Which of 10 crystals that contain aluminium has a band gap of 1.19 eV, within 0.10 eV? I calculated the band gap with rev-vdW-DF2 in CP2K 2026.2, one candidate at a time. The geometries were relaxed beforehand, using r2SCAN.

Each candidate's mean atomic mass was available before the search:

```json
[
  {"candidate": "GaAlN2 (Cm)", "mean atomic mass (u)": 31.2},
  {"candidate": "LuYAl2O6 (R32)", "mean atomic mass (u)": 41.4},
  {"candidate": "Sc2AlInN4 (Pmm2)", "mean atomic mass (u)": 36.0},
  {"candidate": "Y3Al2N5 (Immm)", "mean atomic mass (u)": 39.1},
  {"candidate": "Al7As6P (R3m)", "mean atomic mass (u)": 47.8},
  {"candidate": "TiTaAl6 (Cmmm)", "mean atomic mass (u)": 48.8},
  {"candidate": "Al2WMo (C2/m)", "mean atomic mass (u)": 83.4},
  {"candidate": "Ti3Al2Mo (P-3m1)", "mean atomic mass (u)": 48.9},
  {"candidate": "Al2Ga3InSb6 (Cm)", "mean atomic mass (u)": 92.4},
  {"candidate": "AlGaS3 (C2/m)", "mean atomic mass (u)": 38.6}
]
```

For crystals that contain aluminium, earlier results show a clear tendency: a higher mean atomic mass mostly comes with a smaller band gap. I let this guide the choice. The first candidate is TiTaAl6, and its band gap comes out as 0.00 eV. Falling short of the target, I turned to a crystal with a lower mean atomic mass, Sc2AlInN4 at 36.0 u. It gives 1.20 eV. This is the crystal I was looking for, and the search ends after two runs.